A worked example: screening crystals of space group P-4m2 by mean nearest-neighbour distance

The task is to pick, from 8 crystals of space group P-4m2, a crystal whose mean nearest-neighbour distance is 2.3828 Å, give or take 0.0200 Å. Each candidate is calculated in turn with PBE, using Quantum ESPRESSO 7.5. We already know the mean atomic mass of every candidate. It is shown in the table below.

```
candidate    mean atomic mass (u)
Hf2CoNi3Si4                  70.4
VFeN2                        33.7
Fe2Co3Ni3                    58.1
ZrGeO4                       38.0
Ti2NiPtGe2                   82.5
Nb2AsPO10                    32.3
Ga2PN                        46.1
La5Y3H8O8                    45.7
```

Let us use what is already known about crystals of space group P-4m2. For these crystals, earlier results show that a higher mean atomic mass mostly comes with a larger mean nearest-neighbour distance, and this helps us decide which candidate to try. To begin, we calculate Nb2AsPO10 and obtain a mean nearest-neighbour distance of 1.6570 Å. Too low. So the next pick has a higher mean atomic mass. Hf2CoNi3Si4, with 70.4 u, gives 2.3863 Å. This lies close enough to 2.3828 Å, so the search ends with this crystal after two runs.